### Exercise: choosing among crystals that contain lithium by maximum zone-centre phonon frequency without LO shift

Problem: 8 crystals that contain lithium are candidates for a maximum zone-centre phonon frequency without LO shift of 401.4 cm⁻¹, within 20.0 cm⁻¹. We calculate them one by one with SevenNet-0 in SevenNet 0.13.0.

The table below lists the mean atomic mass of each candidate, known in advance.

```
candidate,structure,mean atomic mass (u)
KLiS2,P6_3/mmc,28
Li2TaNbO6,Amm2,38
LiLaSn2O6,I-42m,48
LiYZn4Ge4,P4mm,65
Li3ZnSn,R3m,41
LiIn3Ni6Sb3,P-6m2,82
Li2NbSe2,P-4m2,53
Sr2LiRuO6,I4/m,38
```

For crystals that contain lithium, earlier results show that those with a higher mean atomic mass mostly have a lower maximum zone-centre phonon frequency without LO shift, so the choice follows mean atomic mass.

The first candidate is LiLaSn2O6, with a maximum zone-centre phonon frequency without LO shift of 747.2 cm⁻¹. Since the value is too high, LiIn3Ni6Sb3 follows, its mean atomic mass being higher at 82 u. It yields 334.1 cm⁻¹. Too low, so the next pick has a lower mean atomic mass: LiYZn4Ge4, 65 u, giving 251.9 cm⁻¹. With LiYZn4Ge4, the result departs from the target despite the rule of thumb. Mean atomic mass is therefore not everything, and we proceed. Since the value is too low, Li2NbSe2 follows, its mean atomic mass being lower at 53 u. It yields 413.5 cm⁻¹. This crystal meets the tolerance and ends the search.